Which share of Ge replaced by In puts the lattice parameter c of Si2Ge5Sn (Cm) at 7.097 Å, allowing 0.004 Å either way? Runs with PBE in GPAW provide the answer. The calculations could be run only at 0, 5, 10 and 20 %.

At 0 %, the first calculation yields 7.078 Å. Starting at one end of the range gave a value below the target. The search can now only go in one direction. It continues with 10 %. The result there is 7.131 Å. Drawing a straight line through the last two results points to about 3.6 %. The closest setting we can use is 5 %. It gives 7.099 Å. It lies within the tolerance of the target. No further run is needed.